Screening crystals that contain titanium for a target formation energy

Which of 13 crystals that contain titanium has a formation energy of -2.601 eV/atom, within 0.100 eV/atom? We calculate the formation energy for one candidate at a time with SevenNet-l3i5 in SevenNet. We already know the mean atomic mass of each candidate. The values follow.

```
candidate,mean atomic mass (u)
TiAlP2 (P-4m2),34
Sr2TiSnO6 (P4/mmm),44
MgTi2GeO6 (R3),29
Ti3Al4Ni2 (C222),41
Ba2SrTi3O9 (Cmmm),43
Ti2Co (I4/mmm),52
TiCrCoNiSb2 (R3m),77
Li2TiTa (Pmm2),61
TiV2MoN4 (P3m1),38
Ca2TiSiO6 (P4/mmm),25
SrTiO3 (I4/mcm),37
ZrTiSi3Ge (C2),49
TiSi2O6 (C2),22
```

For crystals that contain titanium, earlier results indicate that the mean atomic mass and the formation energy mostly rise together. The search therefore picks candidates by their mean atomic mass.

A calculation on Li2TiTa opens the search and returns 0.356 eV/atom.

The result lies above the target. We move to a lower mean atomic mass and take MgTi2GeO6 (29 u), which yields -2.524 eV/atom.

That identifies the crystal in question, which ends the search after two runs.